This page records a search among 12 crystals that contain strontium for a Debye temperature of 420.84 K, within 20.00 K. Each candidate is calculated in turn with SevenNet-0 in SevenNet.

Already available for all candidates is the mean atomic mass, as listed below.

```json
[
  {"candidate": "SrPbF4", "structure": "R-3m", "mean atomic mass (u)": 61.80},
  {"candidate": "Sr2HfTaO6", "structure": "P4/mmm", "mean atomic mass (u)": 63.07},
  {"candidate": "SrSn3Te4", "structure": "Pm-3m", "mean atomic mass (u)": 119.27},
  {"candidate": "Sr2NbAlO6", "structure": "P4/mmm", "mean atomic mass (u)": 39.11},
  {"candidate": "Sr2ZrRuO6", "structure": "P4/mmm", "mean atomic mass (u)": 46.35},
  {"candidate": "Sr2CoNiO5", "structure": "P4/mmm", "mean atomic mass (u)": 41.43},
  {"candidate": "SrPbO3", "structure": "cubic perovskite", "mean atomic mass (u)": 68.56},
  {"candidate": "BaSrHfTiO6", "structure": "Amm2", "mean atomic mass (u)": 54.73},
  {"candidate": "SrCaPd8Sn4", "structure": "I422", "mean atomic mass (u)": 103.85},
  {"candidate": "BaSrPb2HF7", "structure": "Amm2", "mean atomic mass (u)": 64.45},
  {"candidate": "Sr2NbBiO6", "structure": "Amm2", "mean atomic mass (u)": 57.31},
  {"candidate": "Sr2TiMnO6", "structure": "Fm-3m", "mean atomic mass (u)": 37.40}
]
```

For crystals that contain strontium, earlier results indicate that the Debye temperature is mostly lower when the mean atomic mass is higher. This trend was applied when selecting candidates.

The search is started with BaSrPb2HF7. Its Debye temperature is found to be 240.21 K. The value lies below the target, and a candidate with a lower mean atomic mass is taken: Sr2TiMnO6 (37.40 u), which gives 570.90 K. Following a straight line through the last two results, a mean atomic mass of about 49.67 u should fit. Sr2ZrRuO6, with 46.35 u, is the nearest remaining and gives 480.80 K. Fitting a straight line to the last two results gives a mean atomic mass of about 52.31 u. So BaSrHfTiO6 is next, at 54.73 u. Its result is 462.88 K. Since the value is too high, a higher mean atomic mass is looked for. Sr2HfTaO6 (63.07 u) is chosen and gives 425.93 K. This crystal matches the target of 420.84 K within the tolerance and is taken as the result of the search.